## Finding a crystal with a wanted transverse speed of sound among crystals of three elements

Using PBEsol in the unnamed plane-wave code, I calculated the transverse speed of sound for one candidate at a time, to find which of 10 crystals of three elements reaches 2.30 km/s within 0.09 km/s. The following table gives the volume per atom of the candidates, taken from earlier calculations.

```
candidate          volume per atom (Å³)
SnSiO4 (P-42_1m)                   9.89
GaNi9Ge2 (P-3m1)                  10.96
TiVO4 (I-4m2)                     10.92
Ta5V3N8 (Amm2)                     9.73
TaVC (P3m1)                       12.17
HfTiO4 (P6_3)                     26.89
GaFeCo2 (Heusler)                 11.19
Fe2RuSn (F-43m)                   13.84
InCuO2 (P6_3/mmc)                 13.64
V3MoN4 (P-6m2)                     8.74
```

Among crystals of three elements, a larger volume per atom has mostly gone together with a lower transverse speed of sound in earlier results, and this guided the search.

1. For TiVO4, the first candidate, the result was 3.35 km/s.
2. The result being too high, the next candidate was Fe2RuSn, which has a larger volume per atom (13.84 Å³). It gave 2.63 km/s.
3. That is too high, so I took a crystal with a larger volume per atom next: HfTiO4, with a volume per atom of 26.89 Å³. It gave 2.28 km/s.

This crystal is therefore the one sought, found after three runs.